We determine, with PBE calculations in SIESTA, the biaxial strain in the (110) plane that brings the Fermi velocity of LiIn2Ru (Heusler) to 5.78 ×10⁵ m/s within 0.02 ×10⁵ m/s. The available settings are limited to 0, +1.5, +3 and +4.5 %.

The first run, at 0 %, gives 6.16 ×10⁵ m/s. Settings on only one side remain after the first run, at an extreme setting, returned a value that is too high. Running +1.5 % next gives 6.05 ×10⁵ m/s. Drawing a straight line through the last two results gives about +5.2 % for the target. We use +4.5 %, the nearest available setting, and obtain 5.77 ×10⁵ m/s. The target is reached at +4.5 %, where the value is 5.77 ×10⁵ m/s. In total, three runs were made.